Question: which biaxial strain in the (0001) plane gives ZnS (wurtzite) a lattice thermal conductivity at 300 K of 30.10 W/(m K), within 0.80 W/(m K)? It is answered by runs with PET-OMat-S in UPET. Runs can be done only at 0, +1, +2 and +3 %.

Run one is made at 0 % and gives 32.04 W/(m K). Result of the first run: too high, at an extreme setting. That leaves the settings on one side only. Next: +2 %, which gives 22.91 W/(m K).

Since the target falls between the values at 0 % and +2 %, +1 % is tried, giving 27.82 W/(m K). The target of 30.10 W/(m K) lies between the results for 0 % and +1 %, which are neighbouring settings, but neither result is within the tolerance. The closest is 0 %, with 32.04 W/(m K). A straight line between the two results reaches the target at about +0.5 %.